Which of 12 gallium vacancies in crystals that contain nitrogen has a defect formation energy of 7.727 eV, within 0.060 eV? To answer this, the defect formation energy was calculated one candidate at a time using PET-OMat-S+D3(BJ) in UPET. The table below gives the maximum shift of a host atom for each candidate, taken from earlier calculations.

| candidate | crystal structure | defect | max. shift of a host atom (Å) |
|---|---|---|---|
| GaN | zinc blende | Ga vacancy, cell of 31 atoms | 0.187 |
| GaAlN2 | P-4m2 | Ga vacancy, cell of 31 atoms | 0.148 |
| Ga3AlN4 | Cm | Ga vacancy (site 3 of 6), cell of 31 atoms | 0.194 |
| AlGa3In4N8 | P-4 | Ga vacancy (site 2 of 2), cell of 31 atoms | 0.291 |
| Ga5In3N8 | P3m1 | Ga vacancy (site 1 of 5), cell of 47 atoms | 0.347 |
| GaIn2N3 | P3m1 | Ga vacancy (site 1 of 2), cell of 35 atoms | 0.620 |
| Sc3Ga2InN6 | P3m1 | Ga vacancy (site 1 of 2), cell of 47 atoms | 0.142 |
| GaInN2 | Cm | Ga vacancy (site 2 of 3), cell of 35 atoms | 0.302 |
| AlGaIn2N4 | I-42m | Ga vacancy, cell of 31 atoms | 0.333 |
| Al2Ga3In3N8 | Cm | Ga vacancy (site 2 of 3), cell of 31 atoms | 0.263 |
| GaAl3N4 | P-43m | Ga vacancy, cell of 31 atoms | 0.131 |
| AlGaInN3 | P3m1 | Ga vacancy, −1.5% biaxial strain in the (0001) plane, cell of 23 atoms | 0.213 |

Among gallium vacancies in crystals that contain nitrogen, previous results suggest that when the maximum shift of a host atom is larger, the defect formation energy is mostly lower, so this relation was used to select candidates.

I started with the Ga vacancy in GaAlN2, and its defect formation energy comes out as 7.794 eV.

As this is too high, a crystal with a larger maximum shift of a host atom was needed, so the Ga vacancy in GaN (maximum shift of a host atom of 0.187 Å) came next and gave 7.713 eV.

That is within the tolerance, which identifies this crystal as the one being searched for.